Sifting through crystals of four elements in pursuit of a given Young's modulus

We look for a crystal with a Young's modulus of 101.4 GPa, within 3.0 GPa, among 10 crystals of four elements, calculating one candidate after another with MACE-MPA-0+D3(BJ) in MACE 0.3.16. The volume per atom of every candidate is known from earlier calculations and is listed here.

| candidate | structure | volume per atom (Å³) |
|---|---|---|
| ScZn3InO6 | R3m | 12.73 |
| Ga2InCuO4 | P-6m2 | 12.13 |
| Zn2CdHgS4 | Pm | 22.42 |
| WMoTe2S2 | P-6m2 | 20.79 |
| Zn2GePb2O8 | C2/m | 13.40 |
| Ce2CdSnO6 | R3 | 15.38 |
| Mg2Zn3CdO6 | Cm | 12.69 |
| ScAlAg2O4 | P-6m2 | 12.53 |
| AlInCu2O4 | P-3m1 | 11.95 |
| BaCaTi2O6 | P4mm | 12.41 |

Previous results for crystals of four elements suggest a useful rule: where the volume per atom is larger, the Young's modulus is mostly lower. The search makes use of this. First up is Ga2InCuO4: its Young's modulus comes out at 161.9 GPa. The last result is too high. Going to a larger volume per atom means WMoTe2S2, with 20.79 Å³, and its result is 74.6 GPa. To bring the value up, the next choice has a smaller volume per atom: Zn2GePb2O8, at 13.40 Å³, giving 79.5 GPa. That is too low, so the next candidate should have a smaller volume per atom: ScAlAg2O4, with 12.53 Å³. It gives 147.8 GPa. From the last two results, the linear estimate is a volume per atom of about 13.12 Å³. ScZn3InO6 comes nearest among those not yet tried, with 12.73 Å³, and gives 121.4 GPa. So the search stops short. Taken together with the rule that has guided it, the results so far place the wanted volume per atom between 12.73 Å³ and 13.40 Å³, and not one of the candidates left to try lies there. Of everything calculated, ScZn3InO6 came nearest, with 121.4 GPa.